For Zn2AlGa3O8 (R-3m), at which biaxial strain in the (0001) plane does the band gap come to 4.45 eV within 0.01 eV? This is settled by HSE06@PBE calculations in GPAW. Before these calculations, all structures were relaxed with PBEsol. Only -1.5, -0.75, 0, +0.75 and +1.5 % are on offer as run settings.

We begin at 0 %, which gives 4.63 eV. As the value is too high and a single run gives no direction, the next run is at +0.75 %. It comes out at 4.57 eV.

By a linear estimate the target sits at about +2.25 %, so the next run is at the nearest available setting, +1.5 %. Result: 4.45 eV. This meets the target of 4.45 eV to within the tolerance, and the search ends.

The runs above are tabulated here in the sequence they were done.

```
strain (%),band gap (eV)
0,4.63
0.75,4.57
1.5,4.45
```